## CuH (wurtzite): search over biaxial strain in the (10-10) plane for a target strain normal to the plane

I am searching for the biaxial strain in the (10-10) plane that brings the strain normal to the plane of CuH (wurtzite) to -2.755 %, within 0.400 %. Each run is a CHGNet 0.3.0 calculation in the chgnet package. The settings open to me are -2, -1, +1 and +2 %, and nothing else.

The first run, at +1 %, gives -1.558 %.
So far the result is too high. I know that a crystal that is stretched in a plane usually gets thinner across it, so the next setting to try was +2 %. It gave -3.444 %.
End of search, no setting found. The results for the neighbouring settings +1 % and +2 % bracket -2.755 %, yet both miss the tolerance. Best is +2 %, giving -3.444 %. By linear interpolation the target would sit near +1.6 %.